## Reaching a chosen volume per atom in GeSn (zinc blende) by adjusting share of Sn replaced by Si

We want to find the share of Sn replaced by Si at which GeSn (zinc blende) attains a volume per atom of 21.770 Å³, to within 0.400 Å³. This is done with a series of calculations using PBE in the unnamed code. For this question we are restricted to runs at 0, 25, 50, 75 and 100 %.

Starting at 75 %, we obtain 23.742 Å³. The result is too high, but a single run leaves the direction open. A second calculation at 25 % gives 27.766 Å³. The linear estimate based on the two most recent runs is about 100 %. Since 100 % is the nearest setting available, we calculate there and find 21.948 Å³. That is within the tolerance around the target of 21.770 Å³, which brings the search to an end.